Screening crystals of three elements for a target formation energy

14 crystals of three elements are candidates. Goal: formation energy -2.51 eV/atom within 0.10 eV/atom. The formation energy of each is computed in turn with PBEsol in Quantum ESPRESSO 7.5.

For each candidate the mean atomic mass is known in advance:

<table>
<tr><th>candidate</th><th>structure</th><th>mean atomic mass (u)</th></tr>
<tr><td>NbSiO4</td><td>P2</td><td>30.83</td></tr>
<tr><td>HfCdO3</td><td>Cm</td><td>67.78</td></tr>
<tr><td>VGaS2</td><td>R-3m</td><td>46.20</td></tr>
<tr><td>BaLaMg4</td><td>F-43m</td><td>62.24</td></tr>
<tr><td>ZnCd4Te5</td><td>R3m</td><td>115.30</td></tr>
<tr><td>HgSnSe2</td><td>P-4m2</td><td>119.31</td></tr>
<tr><td>YAlS3</td><td>Imma</td><td>42.41</td></tr>
<tr><td>NiRuSi4</td><td>C2/m</td><td>45.35</td></tr>
<tr><td>V5CN4</td><td>R-3m</td><td>32.27</td></tr>
<tr><td>LiHS</td><td>Pmc2_1</td><td>13.34</td></tr>
<tr><td>SrPt2As2</td><td>P4/nmm</td><td>125.52</td></tr>
<tr><td>MgZnTe2</td><td>P3m1</td><td>86.22</td></tr>
<tr><td>Au10SbAs</td><td>R32</td><td>180.53</td></tr>
<tr><td>MgHfO3</td><td>R3c</td><td>50.16</td></tr>
</table>

Guide for the choice: in earlier results on crystals of three elements, those with a higher mean atomic mass mostly had a higher formation energy.

Starting with ZnCd4Te5, the calculation gives -0.36 eV/atom. Too high. Next is NbSiO4, with the lower mean atomic mass of 30.83 u, giving -2.49 eV/atom. This crystal is the one sought. Search complete.